# Screening films that contain antimony for a target ionisation energy

One candidate at a time, the ionisation energy of 12 films that contain antimony is calculated with LDA in Quantum ESPRESSO 7.5 until one comes to 4.72 eV within 0.03 eV.

The table sets out the band gap of every candidate, as known from earlier calculations.

| candidate | crystal structure | film | band gap (eV) |
|---|---|---|---|
| GaSb(110) | zinc blende | 8.6 Å | 0.459 |
| Ga4BiSbP2(11-20) | – | 8 Å, Bi at the surface | 0.757 |
| Ga2InSbAs2(11-20) | P3m1 | 4.2 Å | 1.273 |
| GaInSb2(11-20) | R3m | 4.4 Å | 0.972 |
| In5SbAs2P2(100) | I-4m2 | 8.6 Å | 0.644 |
| LiZnSb(11-20) | P6_3mc | 4.3 Å | 0.935 |
| Ga4SbAsP2(11-20) | – | 8 Å, As at the surface | 0.884 |
| B3SbAsP(11-20) | P3m1 | 6.8 Å | 0.255 |
| Ga3SbAs2(10-10) | – | 10 Å, Sb at the surface | 0.156 |
| In2SbAs(11-20) | R3m | 4.4 Å | 1.220 |
| AlInSbAs(11-20) | P3m1 | 4.3 Å | 1.527 |
| InSb(110) | zinc blende | 9.1 Å | 0.674 |

Earlier results suggest that, within films that contain antimony, the ionisation energy is mostly higher where the band gap is larger. This informs the next choice.

1. First comes In2SbAs(11-20). Its ionisation energy is 5.10 eV.
2. As the value is above the target, Ga4BiSbP2(11-20) is chosen next for its smaller band gap of 0.757 eV. It yields 4.78 eV.
3. By a linear estimate, the target corresponds to a band gap of about 0.670 eV. Of the remaining candidates, InSb(110) is closest at 0.674 eV. Its result is 4.74 eV.

The search ends with this crystal, which meets the target after three runs.